### Which share of Zr replaced by Pb brings the lattice parameter c of ZrHfCN (R3m) to a set value?

You vary the share of Zr replaced by Pb for ZrHfCN (R3m) until its lattice parameter c comes to 16.0623 Å within 0.0200 Å. The calculations run in SevenNet 0.13.0 with SevenNet-l3i5. You can run the calculation only at 0, 6.25, 12.5 and 25 %.

You start at 6.25 % and obtain 16.1546 Å. This lies too high. To learn which way the value moves, a second run at 25 % follows, giving 16.4083 Å. The direction was wrong. A run at 0 %, on the opposite side, gives 16.0757 Å. The value is within the tolerance, and the search ends after three runs.

Here are all the runs so far, listed in the order in which they were done.

```json
[
  {"share replaced (%)": 6.25, "c (Å)": 16.1546},
  {"share replaced (%)": 25, "c (Å)": 16.4083},
  {"share replaced (%)": 0, "c (Å)": 16.0757}
]
```